**Tuning the transverse strain of Zr4TeO7 (Pmm2) by strain along [010] under uniaxial stress**

Which strain along [010] under uniaxial stress gives Zr4TeO7 (Pmm2) a transverse strain of −0.208 %, within 0.030 %? Runs with PBEsol in the unnamed code are used to find it. Runs are available only at -2.4, -1.2, +1.2 and +2.4 %.

At −2.4 %, the first run gives 0.576 %.

So far the result is too high. Because a crystal that is stretched in one direction usually shrinks across it, the search moved to +1.2 %. That run gave −0.202 %.

This value lies close enough to the target of −0.208 %. The search is complete.